Among 9 crystals of three elements, a crystal with a longitudinal speed of sound of 2.745 km/s, to within 0.100 km/s, was sought. Candidates were calculated one after another with LDA, using GPAW. The following table records the volume per atom of the candidates, taken from calculations made earlier.

| candidate | structure | volume per atom (Å³) |
|---|---|---|
| ScPdSb | half-Heusler | 20.1 |
| K2TeCl6 | Fm-3m | 25.7 |
| HfTiN2 | P4/mmm | 10.3 |
| Zr3HfO8 | C222 | 13.7 |
| TiSiSe | P4/nmm | 15.4 |
| KSnBi | P6_3mc | 35.7 |
| HfRhAs | half-Heusler | 17.8 |
| Hg2SeS | P-4m2 | 26.3 |
| ZrRhAs | half-Heusler | 18.0 |

For crystals of three elements, previous results indicated that the volume per atom and the longitudinal speed of sound mostly moved in opposite directions, those with a larger volume per atom having a lower longitudinal speed of sound. This informed the selection.

For Hg2SeS, the first candidate, the calculated longitudinal speed of sound was 3.180 km/s.

The value lay above the target, so the search moved to a larger volume per atom. For KSnBi, with 35.7 Å³, the calculation gave 2.729 km/s.

The crystal was therefore the one sought, and the search concluded.